## Determining the share of S replaced by Cl needed for a given lattice parameter a of Mo3SeS5 (Cm)

The task is to find the share of S replaced by Cl at which Mo3SeS5 (Cm) has a lattice parameter a of 12.2114 Å, allowing a deviation of 0.0070 Å. To do so, we perform calculations with LDA in CP2K. Only the settings 0, 6.67, 10 and 20 % are available for the calculations.

To begin with, we try 20 %, and the result is 12.3132 Å.
Since the first run sat at the edge of the available settings and its value was too high, the remaining settings all lie on one side. Of these, 6.67 % is tried next and gives 12.1827 Å.
Assuming a straight line through the two most recent points, we expect the target at about 9.6 %. The run at 10 %, the nearest available setting, gives 12.2087 Å.
The result meets the target of 12.2114 Å within the tolerance, and no further runs are needed.

The following table summarizes the runs discussed so far, arranged in the sequence in which they were performed.

```
share replaced (%),a (Å)
20,12.3132
6.67,12.1827
10,12.2087
```